Calculations with PBEsol in VASP are used to determine the strain along [100] under uniaxial stress at which Hf2GeSnO8 (Immm) attains a uniaxial stress of −7.183 GPa, to within 1.000 GPa. The search is confined to the settings -2.4, -1.2, +1.2 and +2.4 %, since these are the only ones at which a run can be made.

We begin at +1.2 %, where the calculation gives 4.169 GPa. It is known that more stretching needs more tensile stress. With the current value too high, this fixes the side on which the search must continue, and the run with −1.2 % returned −4.466 GPa.

A linear estimate from the last two results places the target at about −2.0 %, so the next run is made at −2.4 %, the closest setting available, and gives −9.251 GPa. Although the results for −2.4 % and −1.2 %, which are neighbours among the available settings, bracket −7.183 GPa, neither falls within the tolerance, and the search closes without success. The closer result belongs to −2.4 %, at −9.251 GPa, and a linear interpolation places the target at roughly −1.9 %.

All of these calculations are gathered in the table that follows, in the order in which they were performed.

| strain (%) | uniaxial stress (GPa) |
|---|---|
| 1.2 | 4.169 |
| −1.2 | −4.466 |
| −2.4 | −9.251 |